A search over biaxial strain in the (0001) plane for a chosen mean nearest-neighbour distance of W2Mo2SeS7 (P3m1)

To find the biaxial strain in the (0001) plane at which W2Mo2SeS7 (P3m1) had a mean nearest-neighbour distance of 2.4048 Å, within 0.0005 Å, a series of PBE+D3(BJ) calculations was run in VASP 6.6.1. Runs could be performed only at -1.5, -1, -0.5 and 0 %.

The search began at 0 %, which gave 2.4141 Å. At this stage the result was too high. It is known that stretching a crystal usually moves its atoms apart, so the search moved to -0.5 %. There the value was 2.4108 Å.

A straight line through the last two runs reached the target at about -1.41 %. The nearest available setting was -1.5 %, which gave 2.4047 Å. The search was therefore finished, having reached 2.4048 Å within the tolerance.

Each run described above appears in the table below, ordered by when it was made.

```
strain (%),mean nearest-neighbour distance (Å)
0,2.4141
-0.5,2.4108
-1.5,2.4047
```